**Screening crystals that contain aluminium for a target Young's modulus**

The task is to find, among 8 crystals that contain aluminium, a crystal whose Young's modulus is 82.38 GPa to within 1.00 GPa. The Young's modulus is computed with RPBE in GPAW, one crystal after another.

Previous calculations have already given the mean nearest-neighbour distance of all candidates, summarised below.

\begin{tabular}{lrr}
\hline
candidate & structure & mean nearest-neighbour distance (Å) \\
\hline
Al2InAs3 & P3m1 & 2.526 \\
Al3As2P & P3m1 & 2.450 \\
Al2SbAs & P-4m2 & 2.579 \\
Al2GaAs3 & P3m1 & 2.504 \\
Al2AsP & R3m & 2.428 \\
GaAlSb2 & P-4m2 & 2.717 \\
AlP & rock salt & 2.552 \\
GaAlAs2 & P-4m2 & 2.507 \\
\hline
\end{tabular}

Earlier results for crystals that contain aluminium show that those with a larger mean nearest-neighbour distance mostly have a lower Young's modulus. We use this to decide which candidate to try next.

For GaAlAs2, the first crystal we calculate, the Young's modulus is 96.37 GPa. That is too high, so the next candidate has a larger mean nearest-neighbour distance: Al2SbAs, with 2.579 Å. It gives 82.78 GPa. So this is the crystal we were looking for.